## Screening crystals of three elements for a target formation energy

Among 9 crystals of three elements, we seek one with a formation energy of -0.63 eV/atom (within 0.05 eV/atom). Candidates are calculated singly, with LDA in CP2K, until one meets this. The mean atomic mass is already known for every candidate and is listed in the table below.

| candidate | mean atomic mass (u) |
|---|---|
| MgSn5Se6 (Cmm2) | 91 |
| Ga3AlN4 (Cm) | 37 |
| Sb2TeSe (P3m1) | 113 |
| YAlN2 (P4/mmm) | 36 |
| ZrSiO4 (Cmmm) | 31 |
| Na2MgSe2 (Ibam) | 46 |
| GaTlS2 (P3m1) | 85 |
| ScGaN2 (P3m1) | 36 |
| Ni2NCl (P-4m2) | 42 |

Within crystals of three elements, earlier calculations suggest that a higher mean atomic mass usually comes with a higher formation energy. That tendency guides which candidate is tried next.

We start with Sb2TeSe. Its formation energy is -0.16 eV/atom.

That is too high, so the next candidate is a crystal with a lower mean atomic mass: MgSn5Se6, whose mean atomic mass is 91 u. It gives -0.33 eV/atom.

From the last two results, a straight line suggests a mean atomic mass of about 52 u. The remaining candidate closest to this is Na2MgSe2 (46 u), giving -1.09 eV/atom.

Since the value falls short of the target, the next candidate should have a higher mean atomic mass. This is GaTlS2, at 85 u, which yields -0.45 eV/atom.

At this point the search stops. To fit, a crystal would need a mean atomic mass somewhere between 46 u and 85 u, as the rule behind the search and the values obtained so far suggest. None of the untried candidates has a mean atomic mass in that interval. The nearest value was -0.45 eV/atom, for GaTlS2.